We searched for the pressure that brought the lattice parameter c of Zn3SeS2 (P6_3mc) to 19.076 Å, within 0.020 Å, using Stillinger-Weber calculations in LAMMPS. Calculations were possible only at 0, 2, 4, 6 and 8 GPa, so the search was restricted to these settings.

A first run was made at 2 GPa. It gave 18.976 Å. The next setting followed from physics: pressure usually shortens the lattice parameters. As the value was too low, we ran 0 GPa, which gave 19.088 Å. That result was close enough to 19.076 Å, so the search stopped after two runs. By interpolating between the runs, we estimated that exactly 19.076 Å lay at about 0.21 GPa.